## Finding the biaxial strain in the (001) plane at which TiO2 (Fd-3m) reaches a target maximum zone-centre phonon frequency without LO shift

At which biaxial strain in the (001) plane the maximum zone-centre phonon frequency without LO shift of TiO2 (Fd-3m) comes to 1014.93 cm⁻¹, within 0.70 cm⁻¹, is settled here by calculations with LDA in Quantum ESPRESSO. Within this work, runs are possible at 0, +0.75, +1.5 and +2.25 % and at no other settings.

With +1.5 % as the first setting, the result is 1005.01 cm⁻¹. One run does not reveal in which direction a higher value lies, so a second run is made at 0 %. The result is 1014.87 cm⁻¹. With this value inside the tolerance, the search is complete after two runs.